This search looks for the strain along [010] under uniaxial stress at which Li2BeSiO4 (Pc) has a band gap of 7.789 eV, within 0.007 eV. Each run uses HSE06@PBE in GPAW 26.7.0. The structures used here come from an earlier relaxation with PBEsol. Runs are available only at 0, +0.75, +1.5 and +2.25 %.

The search starts at +1.5 %. The result is 7.835 eV. The value exceeds the target. With only one run the direction is unclear. At 0 %, the second run gives 7.925 eV. A straight line through the last two results meets the target near +2.27 %. The run at +2.25 % gives 7.789 eV. This is within the tolerance of the target, so the search stops.